In-plane stress of TiO2 (P4_2/mnm) tuned by biaxial strain in the (001) plane

Calculations with PBEsol in GPAW were used to find the biaxial strain in the (001) plane that brought the in-plane stress of TiO2 (P4_2/mnm) to −3.1 GPa, within 0.6 GPa. Settings available for the runs: -1.5, -0.75, +0.75 and +1.5 %. Nothing in between could be run.

The series began at +0.75 %, with a result of 2.7 GPa. Result too high. Because more stretching needs more tensile stress, the search moved to −1.5 %, which returned −5.8 GPa. A linear estimate placed the target at about −0.79 %. The run was made at −0.75 % instead, as the nearest possible setting, and gave −2.8 GPa. The result lay within the tolerance, so the search stopped there.